### Matching a wanted electron affinity within a set of films that contain phosphorus

We looked for a crystal with an electron affinity of 2.32 eV, within 0.07 eV, among 8 films that contain phosphorus. Each candidate was calculated in turn with PBE in Quantum ESPRESSO.

Earlier calculations had already given the mean nearest-neighbour distance for every candidate. These values are collected below.

| candidate | crystal structure | film | mean nearest-neighbour distance (Å) |
|---|---|---|---|
| LiP5(100) | Pna2_1 | 5.2 Å | 2.269 |
| In3SbP2(100) | I-4m2 | 8.8 Å | 2.613 |
| BaCuP(11-20) | P6_3/mmc | 8.5 Å | 2.569 |
| BeGeAsP(11-20) | R3m | 9.5 Å | 2.234 |
| K3GaP2(110) | C2/c | 14.6 Å | 2.717 |
| AlIn4P5(11-20) | R3m | 8.3 Å | 2.494 |
| CaCuP(11-20) | P6_3/mmc | 6.1 Å | 2.466 |
| Si2P2O(010) | Cmc2_1 | 9.5 Å | 1.880 |

For films that contain phosphorus, earlier work had found that the electron affinity tended to be smaller when the mean nearest-neighbour distance was larger. This served as a guide in choosing candidates.

For AlIn4P5(11-20), the first candidate, the electron affinity was 3.94 eV. As the value was above the target, K3GaP2(110) was calculated next, having a larger mean nearest-neighbour distance, 2.717 Å. It gave 2.30 eV. This crystal was therefore the one sought, and the search ended after two runs.